Tuning the density of Sr2CaMoO6 (Fm-3m) by pressure

This section finds the pressure at which the density of Sr2CaMoO6 (Fm-3m) comes to 5.01 g/cm³, within 0.01 g/cm³, using calculations with PBEsol in VASP. Calculations are available only at 0, 2, 4, 6 and 8 GPa.

At 2 GPa, the first calculation gives 4.94 g/cm³.

So far the value is too low. It is known that pressure raises the density, and this points to 6 GPa as the next setting. The calculation there gives 5.08 g/cm³.

A straight line through the last two runs reaches the target at about 4.0 GPa. The nearest available setting is 4 GPa, which gives 5.01 g/cm³.

This meets the target of 5.01 g/cm³ within the tolerance, which ends the search.